At what biaxial strain in the (0001) plane does the mean nearest-neighbour distance of Ga2TeSe (R3m) reach 2.4900 Å, within 0.0007 Å? Calculations with PBEsol+D3 in SIESTA are used to answer this. The available settings are limited to -2.25, -1.5, -0.75 and 0 %.

A first calculation at −0.75 % gives 2.4948 Å. The value so far is too high. Since stretching a crystal usually moves its atoms apart, the next setting is −2.25 %, which gives 2.4859 Å. The last two runs, joined by a straight line, point to about −1.56 %. At −1.5 %, the nearest available setting, the result is 2.4904 Å. The result lies within the tolerance, so the search stops here.